Screening crystals that contain boron for a specified band gap

Among 13 crystals that contain boron, a crystal is sought with a band gap of 3.947 eV, within a tolerance of 0.200 eV. The band gap of each candidate is calculated in turn with rSCAN, using VASP 6.6.1. Previous calculations supply the following values of the mean nearest-neighbour distance for the candidates.

\begin{tabular}{lr}
\hline
candidate & mean nearest-neighbour distance (Å) \\
\hline
InB3N4 (P-43m) & 1.708 \\
B2BiAs (P-4m2) & 2.182 \\
HfB (Cmcm) & 2.206 \\
Sc2InBN4 (I-4m2) & 1.860 \\
NbB2 (P6/mmm) & 2.006 \\
TaB2 (P6/mmm) & 2.000 \\
LiBF4 (P-43m) & 1.490 \\
MgB2C2 (P-3m1) & 1.781 \\
TaVB4 (Immm) & 1.955 \\
HfB12 (Fm-3m) & 1.751 \\
MoB (Cmcm) & 2.080 \\
GaBP2 (P-4m2) & 2.111 \\
B2AsN (P-4m2) & 1.781 \\
\hline
\end{tabular}

Among crystals that contain boron, a larger mean nearest-neighbour distance has in earlier results mostly gone together with a smaller band gap. The search draws on this tendency. The search begins with TaVB4, whose band gap is calculated to be 0.000 eV. To raise the result, the search moves to a smaller mean nearest-neighbour distance, selecting InB3N4 (1.708 Å). The value obtained is 3.869 eV. InB3N4 meets the target with 3.869 eV.